Here the goal is a volume per atom of 11.90 Å³ for Li2TaNbO6 (R3), to within 0.04 Å³, by adjusting the biaxial strain in the (0001) plane. I did the calculations with PET-OMAD-S in UPET. I can only run the calculations at 0, +1.5, +3 and +4.5 %, so the answer has to come from one of those settings.

At 0 % the first calculation gives 11.07 Å³. The result so far is too low, and stretching a crystal usually gives it more volume. That points to +3 %, and the run there gave 11.61 Å³. A linear estimate from the last two runs gives roughly +4.6 %, so the next run was at +4.5 %, the closest I can do, with 11.92 Å³. That is within the tolerance, so I stopped there.